The aim is a minimum direct gap of 1.987 eV for AlIn3P4 (P-43m), within 0.008 eV. The strain along [111] under uniaxial stress required is searched for with HSE06 in VASP. All calculations were performed on structures relaxed with r2SCAN. Calculations are available for -3, -2, -1 and 0 % only.

The search is started at 0 %, which gives 2.059 eV. A value that is too high was obtained in the first run, which used the extreme setting. Only one side is therefore left, and -2 % is run next, giving 2.010 eV. A straight line through the last two runs reaches the target at about -2.9 %. The nearest available setting, -3 %, gives 1.971 eV. No setting meets the target. The neighbouring settings -3 % and -2 % give results on either side of 1.987 eV, but neither lies within the tolerance. The closer of the two is -3 %, with 1.971 eV. Linear interpolation between them reaches the target at about -2.6 %.